The maximum zone-centre phonon frequency without LO shift of Ti (hcp) depends on the biaxial strain in the (0001) plane. We look for the biaxial strain in the (0001) plane that gives 182.8 cm⁻¹, within 0.7 cm⁻¹. For this we run r2SCAN calculations in the unnamed code. Only a fixed set of settings is available. These are 0, +0.5, +1 and +1.5 %.

We begin with +1 %. This gives 177.1 cm⁻¹. We are below the target. With one run, the trend is unknown. The next run is at +0.5 % and gives 172.4 cm⁻¹.

Draw a straight line through the last two results. It meets the target near +1.61 %. The closest setting we can use is +1.5 %, which gives 183.2 cm⁻¹. This value is close enough to the target. No further runs are needed.